In this protocol the ionisation energy of 10 films with (100) faces is calculated one crystal after the other with r2SCAN in VASP 6.6.1 until one of them reaches 6.10 eV within 0.10 eV. The geometries entering the calculations had been obtained earlier by relaxation with PBE. The following table lists the band gap of each candidate, as known from earlier calculations.

| candidate | crystal structure | film | band gap (eV) |
|---|---|---|---|
| In2SeS(100) | Pmn2_1 | 8.2 Å | 1.7 |
| LiGeBO4(100) | I-4 | 11.4 Å | 3.9 |
| Cs2SnCl6(100) | Fm-3m | 11.4 Å | 3.1 |
| Cd3Se2S(100) | Imm2 | 4.3 Å | 2.3 |
| Si(100) | C2/m | 10.4 Å, H-capped | 1.4 |
| Al6Ga4Sb5As5(100) | – | 8 Å, Sb at the surface | 0.8 |
| CoSbS(100) | Pmn2_1 | 3.6 Å | 0.3 |
| In5As4P(100) | I-4m2 | 8.7 Å | 1.1 |
| Al2SeS(100) | Pmn2_1 | 11.2 Å | 1.5 |
| MgBe2Pb2S5(100) | C2/m | 6.4 Å | 1.0 |

For films with (100) faces, earlier results indicate that a larger band gap mostly comes with a higher ionisation energy, so the next candidate is picked accordingly.

1. As the first candidate we take LiGeBO4(100). Its ionisation energy comes out at 7.58 eV.
2. Since the result lies above the target, we turn to a crystal with a smaller band gap, namely Cd3Se2S(100) at 2.3 eV. It gives 6.11 eV.

That agrees with the target of 6.10 eV closely enough, so this is the crystal in question, and the search stops.